Which of 12 crystals of space group Im-3m has a Debye temperature of 516.5 K, within 20.0 K? We calculate the Debye temperature for one candidate at a time with PBE in the unnamed code.

The table below collects the volume per atom of the candidates from earlier calculations.

| candidate | volume per atom (Å³) |
|---|---|
| AlGa3Co4 | 11.86 |
| W3MoO12 | 13.98 |
| AlRu4Ge3 | 13.78 |
| Li4MgHg3 | 18.47 |
| La4Mg3Zn | 29.95 |
| Al4CoRu3 | 13.15 |
| Li4Mg3Bi | 20.48 |
| La4MgZn3 | 27.67 |
| Al4Co3Ru | 12.16 |
| Ta4Co7Ge6 | 13.58 |
| Al3Ru4Ge | 13.55 |
| Al3GaCo4 | 11.68 |

The search draws on earlier results for crystals of space group Im-3m, which show that a larger volume per atom mostly comes with a lower Debye temperature. First, we calculate Ta4Co7Ge6 and obtain 388.1 K. Too low, so we turn to Al3GaCo4, whose volume per atom of 11.68 Å³ is smaller. It gives 560.7 K. A linear estimate from the last two results points to a volume per atom near 12.17 Å³. The closest remaining candidate is Al4Co3Ru, at 12.16 Å³, and it yields 619.9 K. With Al4Co3Ru, the result moves the wrong way despite the rule of thumb. Other factors besides the volume per atom matter, and the search goes on. Since the value is too high, the next choice is Al3Ru4Ge, with a larger volume per atom of 13.55 Å³. The calculation returns 492.3 K. The last two results suggest, by a linear estimate, a volume per atom of about 13.29 Å³, so the next candidate is Al4CoRu3 (13.15 Å³). Its result is 529.8 K. With this result, the crystal matches the target, and the search finishes.